### Selection of a crystal from crystals of space group Imma by its band gap on the k-point mesh

Sought: a crystal among 15 crystals of space group Imma whose band gap on the k-point mesh is 2.7 eV, within 0.1 eV. The band gap on the k-point mesh is obtained with PBE+U in VASP 6.6.1, for one candidate at a time. Gaps under 0.1 eV are given as zero.

Known values of the mean atomic mass for the candidates are given in the following table.

| candidate | mean atomic mass (u) |
|---|---|
| Li2NiAs2O7 | 27.9 |
| RbCoRhF6 | 40.1 |
| Na2AlFeF7 | 23.8 |
| MnInCu2F7 | 39.1 |
| LiZrVO4 | 30.4 |
| RbLiMnF6 | 29.0 |
| NaScMnO4 | 26.7 |
| VAlAg2O4 | 44.7 |
| Na2CrPdF7 | 30.7 |
| TiCrAg2O4 | 47.4 |
| TiNiAgO4 | 39.8 |
| CrAgSbO4 | 49.4 |
| LiFe2AgO4 | 36.3 |
| RbMgMnF6 | 31.0 |
| TiFeAgO4 | 39.4 |

In the earlier results for crystals of space group Imma, the band gap on the k-point mesh was mostly smaller for crystals whose mean atomic mass is higher. This trend guided the order in which candidates were examined.

MnInCu2F7 is calculated first. A band gap on the k-point mesh of 0.3 eV is obtained. With the result too low, Na2AlFeF7 is taken next, as its mean atomic mass of 23.8 u is lower. It gives 3.6 eV. A straight line through the last two results puts the target at a mean atomic mass of about 28.0 u. Of the remaining candidates, Li2NiAs2O7 comes closest (27.9 u), and it gives 2.8 eV. The target 2.7 eV is thereby met, so this crystal was taken as the one looked for.